## Progress on matching a set density among crystals of space group P-3m1

Our aim was to identify, among 14 crystals of space group P-3m1, a crystal with a density of 0.945 g/cm³ to within 0.200 g/cm³. Each candidate's density was calculated in turn with PET-MAD-S 1.6 in UPET 0.3.1.

The table below gives the mean atomic mass of each candidate, which was known before the search began.

```
candidate,mean atomic mass (u)
Si2Sn,58.3
ZrHf2C3,80.7
Na5Li,20.3
LiLaCu2P2,55.8
TaNbVC3,60.1
Cd2NF,64.5
SrCd2As2,92.5
Ga3Te2S,82.7
GaInAg2O4,58.0
Li2LaYCu4P4,51.6
ScTaInC,88.2
LiYCu2P2,47.5
BaGa2H2,55.8
NbAl5,38.0
```

The selection was guided by the trend seen earlier for crystals of space group P-3m1, in which a higher mean atomic mass mostly comes with a higher density.

We began with TaNbVC3 and obtained a density of 9.536 g/cm³. That was higher than wanted, so the search continued with Na5Li, which has a lower mean atomic mass at 20.3 u. Its result was 0.956 g/cm³. The search therefore stopped with this crystal as the one being looked for.